### Biaxial strain in the (0001) plane as a control parameter for the strain normal to the plane of ScInCu2O4 (P-3m1)

Calculations with r2SCAN in VASP are used to locate the biaxial strain in the (0001) plane at which ScInCu2O4 (P-3m1) has a strain normal to the plane of 0.94 %, within 0.20 %. Calculations are available only at -3, -1.5, +1.5 and +3 %.

Beginning at +3 %, the calculation returns -1.72 %.

So far the value is too low. It is known that a crystal that is stretched in a plane usually gets thinner across it. The next run accordingly used +1.5 % and obtained -0.86 %.

A linear estimate from the last two runs places the target near -1.6 %. The closest setting that can be used is -1.5 %, and it yields 0.86 %.

The result is close enough to 0.94 % to lie within the tolerance, so the search stops here.